Finding the strain along [010] under uniaxial stress that gives RbAu3S2 (C2/m) a chosen density

The aim is a density of 7.38 g/cm³ for RbAu3S2 (C2/m), within 0.01 g/cm³, and the setting to vary is the strain along [010] under uniaxial stress. Each run is an r2SCAN calculation in VASP. For this question I work with the settings -2.25, -1.5, -0.75 and 0 % only, because those are the ones at which a run can be done.

To start, I take 0 % and get 7.29 g/cm³. I have a value that is too low. Because stretching a crystal usually lowers its density, the next setting to try is −1.5 %, and it yields 7.37 g/cm³. This is close enough to the target of 7.38 g/cm³, and the search ends after two runs.